## Search over strain along [1-100] under uniaxial stress for a chosen mean nearest-neighbour distance in W4Te3Se5 (P3m1)

The mean nearest-neighbour distance of W4Te3Se5 (P3m1) is to be brought to 2.5880 Å, within 0.0008 Å, by adjusting the strain along [1-100] under uniaxial stress. Each setting is calculated with PBE+D3(BJ) using VASP. Calculations are available only at the following settings: -2.25, -1.5, -0.75 and 0 %.

A first calculation at -2.25 % gives 2.5721 Å.

As the result to date is too low, and because stretching a crystal usually moves its atoms apart, the search moves to -1.5 %. This gives 2.5772 Å.

A linear estimate based on the last two runs gives about +0.09 %. Taking the nearest available setting, 0 %, the result is 2.5876 Å.

This meets the target: at 0 % the value is 2.5876 Å.